### FeCoSn2 (P6/mmm): finding the share of Co replaced by Ni that gives the wanted formation energy

For FeCoSn2 (P6/mmm), which share of Co replaced by Ni gives a formation energy of -0.064 eV/atom? A result within 0.003 eV/atom counts. We find out with PBE in Quantum ESPRESSO. Keep the available settings in mind. They are 0, 33.3, 66.7 and 100 %, and nothing in between.

We start at 66.7 %. The result is -0.084 eV/atom.

This is below the target. One point alone shows no direction, so we add a run at 0 %. It gives -0.040 eV/atom.

A straight line through the last two points meets the target at roughly 36 %. So we try 33.3 % next. The result is -0.064 eV/atom.

That falls within the tolerance. We are done after three runs.